The task: among 13 crystals of two elements, find a crystal with an elastic constant C13 of 30.14 GPa, within 4.00 GPa. SIESTA with LDA calculates one candidate after another. The following table collects the volume per atom of the candidates, as earlier calculations give it.

| candidate | structure | volume per atom (Å³) |
|---|---|---|
| Si3N4 | P6_3/m | 10.30 |
| CuSe | P4_2/mmc | 20.14 |
| SiSn | P-3m1 | 26.35 |
| SiSn | P3m1 | 26.53 |
| Sc3Hf | P-6m2 | 21.83 |
| AlAu | R-3m | 16.23 |
| AlN | wurtzite | 10.22 |
| Au3Sn | P-6m2 | 18.30 |
| AuSn | NiAs type | 22.22 |
| SiC | R-3m | 10.82 |
| Mg3Bi2 | P-3m1 | 27.28 |
| ZrAg | P4/nmm | 18.88 |
| InAs | wurtzite | 27.78 |

Among crystals of two elements, a larger volume per atom mostly goes with a lower elastic constant C13, as earlier results show. The search uses this to choose its candidates.

Starting with AlN, we find an elastic constant C13 of 107.50 GPa.

Since the value is too high, we choose AuSn, with a larger volume per atom of 22.22 Å³. The calculation gives 74.19 GPa.

The result lies above the target. We therefore turn to InAs, whose volume per atom of 27.78 Å³ is larger, and obtain 33.68 GPa.

So the search ends here, with the crystal it looks for.